The aim here is to find the biaxial strain in the (001) plane at which Co2RhRu (Cmmm) has a density of 11.436 g/cm³ to within 0.020 g/cm³. We address this with PBEsol in VASP 6.6.1. Runs are available at -0.8, 0, +0.8 and +1.6 % and at no other settings.

Our first calculation was done at 0 %. It yields 11.311 g/cm³. The value so far is too low. Since stretching a crystal usually lowers its density, the next run moved to -0.8 %, which gave 11.431 g/cm³. This meets the target of 11.436 g/cm³ within the tolerance, which concludes the search.